## Finding a crystal with a chosen maximum zone-centre phonon frequency without LO shift among crystals that contain calcium

Which of 13 crystals that contain calcium has a maximum zone-centre phonon frequency without LO shift of 187.21 cm⁻¹, within 20.00 cm⁻¹? To find out, I calculated the maximum zone-centre phonon frequency without LO shift with PBEsol in VASP 6.6.1 for one candidate after another.

From earlier calculations I already have the volume per atom of every candidate. They are listed here:

| candidate | structure | volume per atom (Å³) |
|---|---|---|
| CaCd2Sb2 | P-3m1 | 27.9 |
| Ca2Sb | I4/mmm | 30.6 |
| CaCeSbO | P4/nmm | 22.8 |
| CaPd2P2 | I4/mmm | 16.3 |
| CaGeCS | Pmm2 | 19.3 |
| Ca2ZnMoO6 | I4/m | 11.6 |
| Ca2ZnO3 | P-3m1 | 12.2 |
| Ca4Bi2O | I4/mmm | 25.8 |
| CaRu2P2 | I4/mmm | 15.7 |
| CaBr2 | rutile | 32.8 |
| CaInAs | P6_3/mmc | 24.7 |
| Ca3Sb2 | P-3m1 | 32.0 |
| CaTi2SnO6 | Fm-3m | 11.6 |

The choice of candidates follows earlier results for crystals that contain calcium: there, those whose volume per atom is larger mostly have a maximum zone-centre phonon frequency without LO shift that is lower. First I calculated CaPd2P2 and got 448.92 cm⁻¹. To bring the value down, I turned to a crystal with a larger volume per atom. That was CaInAs, at 24.7 Å³, which gave 219.83 cm⁻¹. A linear estimate from the last two results points to a volume per atom of about 25.9 Å³. Among those left, Ca4Bi2O with 25.8 Å³ comes closest, and its result was 317.91 cm⁻¹. Against the rule of thumb, Ca4Bi2O took the value further from the target. The volume per atom evidently does not decide everything, but I continued the search. To bring the value down, I turned to a crystal with a larger volume per atom. That was Ca2Sb, at 30.6 Å³, which gave 224.39 cm⁻¹. The last two results place the target at a volume per atom of about 32.5 Å³ on a straight line. Nearest among the remaining crystals is CaBr2 (32.8 Å³), which gave 206.50 cm⁻¹. This crystal is the one I was looking for, so the search ends here.